## The Young's modulus across crystals of three elements and a match to the target

The question was which of these 12 crystals of three elements reaches a Young's modulus of 398 GPa, give or take 20 GPa. I worked through them one by one with PET-MAD-S 1.6 in UPET.

I already had the volume per atom of every candidate from previous calculations, listed below.

```
candidate	volume per atom (Å³)
AuSn2Bi (P-3m1)	27.5
Rb2LiAu3 (P-3m1)	32.1
Zr3CN2 (I4/mmm)	12.5
TiVC2 (P-4m2)	12.3
NbPtRh2 (P4/mmm)	14.8
Mg2AgAu (Heusler)	17.6
AlB2N3 (I-4m2)	7.3
Cd2Hg5Se7 (R3m)	29.5
LiAg2Sn (Heusler)	18.1
Ti4MoC5 (R-3m)	10.2
Sr3V2O8 (R-3m)	14.0
Ta3VC2 (P3m1)	13.1
```

From what we already know about crystals of three elements, a lower Young's modulus usually comes with a larger volume per atom. That guided the next pick.

I began with TiVC2 and found a Young's modulus of 208 GPa. Too low. Next I took AlB2N3, whose volume per atom is smaller (7.3 Å³), and got 549 GPa. The last two points, on a straight line, suggest a volume per atom of about 9.5 Å³. Among those left, Ti4MoC5 is nearest with 10.2 Å³. It came out at 411 GPa. So this is the crystal I was looking for, and I stopped after three runs.